Finding the thickness of a film with (10-10) faces at which Mo3P2C (R32) reaches a target density of states near the Fermi level

The target for Mo3P2C (R32) is a density of states near the Fermi level of 0.530 states/eV per atom, within 0.007 states/eV per atom. The setting to find is the thickness of a film with (10-10) faces, and PBEsol calculations in the unnamed plane-wave code are used for it. Calculations can be done at 4.7, 6.2, 7.8 and 9.4 Å and at no other setting.

The search begins at 7.8 Å, with a result of 0.610 states/eV per atom.
That is too high. One run alone does not tell which way to go, so the next is at 9.4 Å. It gives 0.533 states/eV per atom.
Close enough to the target of 0.530 states/eV per atom. The search ends after two runs.